**Adjusting biaxial strain in the (001) plane to reach a target strain normal to the plane in Ti2CoSi (F-43m)**

For Ti2CoSi (F-43m), the biaxial strain in the (001) plane is varied until the strain normal to the plane comes to -1.038 % within 0.200 %, with each run calculated by PBE in VASP 6.6.1. Runs are possible only at the following settings: -2, -1, +1 and +2 %.

Starting at +2 %, the calculation gives -1.860 %. Our value at this stage is too low, and a crystal that is stretched in a plane usually gets thinner across it. The next setting is therefore +1 %, with a result of -0.967 %. The search is complete after two runs, since the value meets the tolerance.